**Among crystals of space group P-42m, one crystal with the wanted elastic constant C33**

Calculations with PET-OMat-S in UPET are used to identify which of 12 crystals of space group P-42m reaches an elastic constant C33 of 227 GPa, within 9 GPa. The candidates are treated one at a time.

For each candidate, the mean nearest-neighbour distance is already known from previous calculations:

```
candidate,mean nearest-neighbour distance (Å)
Si14SnPb,2.42
Cu2AuAsSe4,2.45
Y2ScGaN4,2.11
YAl2GaN4,1.99
GeSnC6,1.77
Mn4H5,1.77
Ga2NiTe4,2.56
In4As2PN,2.41
Al4As2PN,2.17
Li2HgI4,2.80
AlGa2AsN4,1.97
Al5Ga2InN8,1.93
```

Among crystals of space group P-42m, previous calculations indicate that a larger mean nearest-neighbour distance usually goes with a lower elastic constant C33. This trend informs which candidate to examine next.

1. The first candidate is Si14SnPb, whose elastic constant C33 comes out as 123 GPa.
2. The result falls short of the target, and the search turns to a smaller mean nearest-neighbour distance. The choice is Al4As2PN, at 2.17 Å, which yields 132 GPa.
3. Since the value is too low, the next candidate should have a smaller mean nearest-neighbour distance. AlGa2AsN4, with 1.97 Å, gives 187 GPa.
4. With the value below the target, Al5Ga2InN8 is chosen for its smaller mean nearest-neighbour distance of 1.93 Å. Its result is 257 GPa.

After four runs, the search closes without a match. Taken together with the rule that guided it, the results point to a crystal whose mean nearest-neighbour distance lies between 1.93 Å and 1.97 Å, yet none of the remaining candidates falls in that range. The nearest result was that of Al5Ga2InN8, at 257 GPa.